Our question is simple to state: what share of O replaced by N brings the lattice parameter b of TaNbO5 (Pmm2) to 13.1036 Å, to within 0.0002 Å? Calculations with SevenNet-0 in SevenNet will tell us. Runs are available at 0, 2.5, 5 and 10 % and at no other settings.

We start at 5 % and get 13.0962 Å. The value is below the target, but a single run does not show the direction. A second run at 2.5 % gives 13.1032 Å. That was a step the right way but too small. Going on to 0 % gives 13.1036 Å. That result is close enough to 13.1036 Å, and we can stop.